This entry follows a search through 13 crystals that contain phosphorus for a lattice thermal conductivity at 300 K of 35 W/(m K), within 1 W/(m K). Each candidate is calculated in turn with PET-MAD-S 1.6, using UPET.

The table below lists the transverse speed of sound of each candidate, as found in earlier calculations.

```
candidate,structure,transverse speed of sound (km/s)
RuP2,Pnnm,4.450
AlIn5As2P4,P3m1,2.499
Al3GaInP5,R3m,3.655
Al4AsP3,R3m,4.090
Al2GaSbP2,P3m1,3.228
MgSnAsP,I2_12_12_1,2.474
Al3Ga2As3P2,R3m,3.340
Al2GaIn2P5,R3m,3.225
AlInBP3,Cm,3.941
AuP2,P2_1/c,2.206
Al2GaP3,Imm2,4.049
Al2GaSb2P,Cm,2.843
Al6SbAs3P2,P3m1,3.361
```

For crystals that contain phosphorus, earlier results point to a rule: a higher transverse speed of sound usually means a higher lattice thermal conductivity at 300 K. That guides the choice of candidates. First up is Al6SbAs3P2. Its lattice thermal conductivity at 300 K comes out at 33 W/(m K). That is too low, so next comes a crystal with a higher transverse speed of sound: Al3GaInP5, at 3.655 km/s. It gives 35 W/(m K). So this is the crystal we were looking for.